Which of 13 crystals of space group Pmm2 that contain oxygen has a band gap of 2.280 eV, within 0.100 eV? We calculate the band gap for one candidate at a time, with PBEsol in SIESTA 5.4.2.

We start from the formation energy values of the candidates, which come from earlier calculations:

```
candidate  formation energy (eV/atom)
Sr2ZrTiO6                     -3.3906
Zr4SeO7                       -3.2197
Sr2TiSnO6                     -2.8121
BaSrZr2O6                     -3.5734
GaTlSeO                       -0.8857
ZrHf3O8                       -3.6674
ScZr2AuO6                     -2.7215
Ba2ScTaO6                     -3.4036
Zr2InAuO6                     -2.2109
Zr2AlAuO6                     -2.4720
KNaNb2O6                      -2.6753
Zr2GaAuO6                     -2.2408
CsGaSeO                       -1.1962
```

Among crystals of space group Pmm2 that contain oxygen, a higher formation energy mostly goes with a smaller band gap, according to earlier results. This helps us choose.

The first candidate is Sr2ZrTiO6, with a band gap of 2.517 eV.

To come down, we choose Sr2TiSnO6, whose formation energy is higher, at -2.8121 eV/atom. Its result is 2.281 eV.

This crystal meets the target within the tolerance, and the search ends after two runs.